**Exercise: the density of Cs2AgSbCl6 (Fm-3m) as a function of the pressure**

The task in this exercise is to find the pressure that brings the density of Cs2AgSbCl6 (Fm-3m) to 4.24 g/cm³, to within 0.03 g/cm³, using r2SCAN as implemented in GPAW. Calculations are available only at the following settings: 0, 2, 4 and 6 GPa.

The first run, at 0 GPa, gives 3.84 g/cm³. So far the result is too low. We know that pressure raises the density. Following that, the next run uses 4 GPa and yields 4.25 g/cm³. Here the result meets the target within the tolerance, and the search is complete after two runs. By interpolation, the setting for exactly 4.24 g/cm³ is about 3.90 GPa.